Search over biaxial strain in the (0001) plane for a target in-plane stress in NbVCN (P3m1)

This section describes a search for the biaxial strain in the (0001) plane that brings the in-plane stress of NbVCN (P3m1) to -17.43 GPa, within a tolerance of 3.00 GPa. All runs used SCAN in VASP. Only the settings -3, -1.5, +1.5 and +3 % are accessible in these calculations.

Starting at -1.5 %, we obtain -11.01 GPa. Our value is too high. We know that more stretching needs more tensile stress, so the next setting to try is -3 %, and it yields -23.88 GPa. The target of -17.43 GPa lies between the results for the neighbouring settings -3 % and -1.5 %, but neither result is within the tolerance. The closest is -1.5 %, with -11.01 GPa. A straight line between the two results reaches the target at about -2.2 %.